## Biaxial strain in the (001) plane and the mean nearest-neighbour distance of Zr2Al (I4/mcm)

The question addressed here is at which biaxial strain in the (001) plane the mean nearest-neighbour distance of Zr2Al (I4/mcm) comes to 2.8538 Å, allowing a deviation of 0.0001 Å. Calculations with r2SCAN, run in VASP 6.6.1, are used to answer it. Because runs are possible only at -1, -0.5, 0, +0.5 and +1 %, any setting outside this list lies beyond what the data set can address.

The search begins at 0 %, where the result is 2.8523 Å. The result up to here was too low. Given that stretching a crystal usually moves its atoms apart, the appropriate next setting was +1 %, and it gave 2.8541 Å. The results at 0 % and +1 % bracket the target. The next calculation is therefore done at +0.5 %, in between, and yields 2.8538 Å. With this the search was complete, since the result is within the tolerance.

For reference, the following table gives each of these runs in the sequence in which they were performed.

```json
[
  {"strain (%)": 0, "mean nearest-neighbour distance (Å)": 2.8523},
  {"strain (%)": 1, "mean nearest-neighbour distance (Å)": 2.8541},
  {"strain (%)": 0.5, "mean nearest-neighbour distance (Å)": 2.8538}
]
```